Choosing from films that contain oxygen by electron affinity

I looked for a crystal among 11 films that contain oxygen with an electron affinity of 2.0 eV within 0.1 eV, calculating one candidate at a time with PBEsol in the unnamed code. For each candidate, the mean nearest-neighbour distance is known from previous calculations:

| candidate | crystal structure | film | mean nearest-neighbour distance (Å) |
|---|---|---|---|
| Si6SO11(10-11) | – | 14 Å, S at the surface | 1.6463 |
| SnO2(101) | rutile | 13.3 Å | 2.0383 |
| ThZrTiO6(010) | Cm | 5.8 Å | 1.9475 |
| Li3AlGa2O6(010) | Cm | 9.2 Å | 1.7859 |
| Si6SeO11(10-11) | – | 14 Å, Se at the surface | 1.6706 |
| SiO2(10-11) | – | 14 Å, O at the surface | 1.5970 |
| RbReO4(001) | I4_1/a | 6.5 Å | 1.9264 |
| Mg2ZnCdO4(11-20) | P3m1 | 8.3 Å | 1.9544 |
| La2ScInO6(010) | P2_1/c | 5.7 Å | 2.0851 |
| AmRbO2F2(11-20) | R-3m | 6.3 Å | 2.1637 |
| SrSnO3(001) | Pnma | 5.7 Å | 2.0824 |

The choice of candidates rests on earlier results for films that contain oxygen: those with a larger mean nearest-neighbour distance mostly have a smaller electron affinity.

I started with Si6SeO11(10-11). Its electron affinity comes out as 4.7 eV.

The result is above the target, so I took La2ScInO6(010), with a larger mean nearest-neighbour distance of 2.0851 Å. It gives 2.0 eV.

This crystal is the one being sought, so the search ends after two runs.